### Setting the pressure to get the target density for Cd2Ag4GeSnS8 (Pm)

My goal was a density of 5.166 g/cm³ for Cd2Ag4GeSnS8 (Pm), within 0.020 g/cm³, by adjusting the pressure. I did the calculations in VASP at the PBEsol level. I can't choose the setting freely. The runs can be done at 0, 1.5, 3 and 4.5 GPa and at no other values.

My first run, at 0 GPa, gave 4.982 g/cm³. The last result was too low, and since pressure raises the density, 1.5 GPa was the sensible next setting. That run gave 5.100 g/cm³.

A linear estimate from the two latest runs gives about 2.3 GPa. The nearest available setting is 3 GPa, and there the result was 5.208 g/cm³. I could not find a setting within the tolerance. The target, 5.166 g/cm³, lies between what I got for 1.5 GPa and for 3 GPa, which are next to each other in the list. 3 GPa is closer, with 5.208 g/cm³, and linear interpolation suggests the target would be reached near 2.4 GPa.

Listed in the order I made them, these are all the runs mentioned above.

| pressure (GPa) | density (g/cm³) |
|---|---|
| 0 | 4.982 |
| 1.5 | 5.100 |
| 3 | 5.208 |